Control of the band gap of BaSrTi2O6 (Cm) by shear strain between [100] and [010]

Using VASP 6.6.1 with optB86b-vdW, we search for the shear strain between [100] and [010] that brings the band gap of BaSrTi2O6 (Cm) to 2.067 eV within 0.006 eV. The calculations use structures previously relaxed with r2SCAN. Calculations are available only at 0, +1.5, +3 and +4.5 %.

We begin at +3 % and obtain 1.940 eV. A second point is needed, as the value is too low and its trend unknown. At +4.5 %, it is 1.939 eV. The last step moved the wrong way. The next run, at +1.5 %, gives 1.962 eV. The direction is right, the step too small. At 0 %, further on, the result is 2.065 eV. This meets the target of 2.067 eV within tolerance, ending the search after four runs.